Strain along [0001] under uniaxial stress needed for a chosen mean nearest-neighbour distance in Ti2Al3PtRu4 (R3m)

We looked for the strain along [0001] under uniaxial stress at which the mean nearest-neighbour distance of Ti2Al3PtRu4 (R3m) comes to 2.5289 Å, allowing a tolerance of 0.0040 Å. Each run used PET-OMat-S in UPET 0.3.1. Bear in mind that we can only look at -3, -1.5, 0, +1.5 and +3 %, since those are the settings for which runs can be done here.

A first calculation at +1.5 % yields 2.6051 Å.

The value so far is too high. Since stretching a crystal usually moves its atoms apart, the next setting to try is -1.5 %, which gives 2.5665 Å.

A straight-line estimate through the last two runs lands at about -4.4 %. Since -3 % is the nearest available setting, that was run next, giving 2.5287 Å.

The search is finished: the result lies within the tolerance, reached in three runs.